Adjusting strain along [11-20] under uniaxial stress to reach a target transverse strain for AlGa6As4P3 (R3m)

To identify the strain along [11-20] under uniaxial stress giving a transverse strain of -0.4 % (tolerance 0.1 %) for AlGa6As4P3 (R3m), we performed PBEsol calculations in VASP 6.6.1 at several settings. Runs are available at -3, -1.5, +1.5 and +3 % and at no other settings.

The first run, at -3 %, gives 0.7 %. Given that a crystal that is stretched in one direction usually shrinks across it, and that the value found so far is too high, the search continues at -1.5 %. The result there is 0.3 %.

The last two values, joined by a straight line, point to about +1.1 %. Since +1.5 % is the closest available setting, it was used next and gives -0.4 %. With the target of -0.4 % now matched within the tolerance, the search ends after three runs.